We want to find the biaxial strain in the (0001) plane at which ZrCo6Ge6 (P6/mmm) has a volume per atom of 13.316 Å³, within 0.040 Å³. To find it, we use calculations with PBE, carried out in VASP. Calculations are available only at the following settings: -1.5, 0, +1.5 and +3 %.

The first run, at +1.5 %, gives 13.581 Å³. The value so far is too high. Since stretching a crystal usually gives it more volume, the next setting should lie on the side this indicates, so we try -1.5 %. It gives 12.998 Å³. Taking the last two runs and joining them with a straight line, we expect the target at roughly +0.1 %. The closest available setting, 0 %, gives 13.289 Å³. With this, the target of 13.316 Å³ is met within the tolerance, and the search is complete.